The task is to find, among 12 crystals of three elements, a crystal with a band gap of 1.0 eV, give or take 0.1 eV. Calculations with PBEsol, carried out in PySCF 2.15.1, are made for one candidate after another. The structures used here were not relaxed with the same method but had been relaxed beforehand with HSE06. For each candidate, the mean atomic mass is known in advance, as shown in the following table.

```
candidate	structure	mean atomic mass (u)
SrZrO3	I4/mcm	45
IrSbSe	P2_13	131
AgGaS2	P3m1	60
Ba2HfSe4	I4/mmm	110
BaTiO3	R3m	47
BaGa2O4	P6_322	49
BaAgP	P6_3/mmc	92
SrCaO2	P-3m1	40
AlAuS2	P3m1	72
SiCN2	Pmn2_1	17
BaZrO3	cubic perovskite	55
LaNbS4	C2/c	60
```

Earlier results for crystals of three elements show that those with a higher mean atomic mass mostly have a smaller band gap. This trend guides the choice of which candidate to try next. For the first candidate, SrZrO3, the band gap is found to be 3.6 eV. Being above the target, the result points toward a higher mean atomic mass, so we calculate Ba2HfSe4 (110 u) and find 0.4 eV. A linear estimate from the last two results places the target at a mean atomic mass of roughly 98 u. Among those left, BaAgP, with 92 u, is nearest, and its result is 0.0 eV. With BaAgP, the value moved away from the target rather than toward it. This shows that the mean atomic mass is not the only factor, and the search goes on. Being below the target, the result points toward a lower mean atomic mass, so we calculate AlAuS2 (72 u) and find 1.0 eV. Because this result meets the target of 1.0 eV within the tolerance, this crystal is the one the search was after.